## CsCl (CsCl type): the pressure required for a given transverse speed of sound

What pressure brings the transverse speed of sound of CsCl (CsCl type) to 2.039 km/s, within 0.030 km/s? This was settled by calculations with PET-OMAD-S, using UPET 0.3.1. The answer has to be looked for among 0, 1.5, 3, 4.5 and 6 GPa, since runs are possible at these settings only.

A value of 1.589 km/s was obtained from the first run, at 0 GPa. Since the first run already used an extreme setting and its value came out too low, the search could only continue in one direction. The next run was made at 1.5 GPa, which gave 1.790 km/s.

By a linear estimate through the last two runs, about 3.4 GPa would be needed. At 3 GPa, the nearest setting available, 1.930 km/s was obtained. A straight line through the last two results gives about 4.2 GPa for the target. The nearest available setting is 4.5 GPa, which gave 2.038 km/s. With this result the target of 2.039 km/s is reached within the tolerance, and the search was ended after four runs.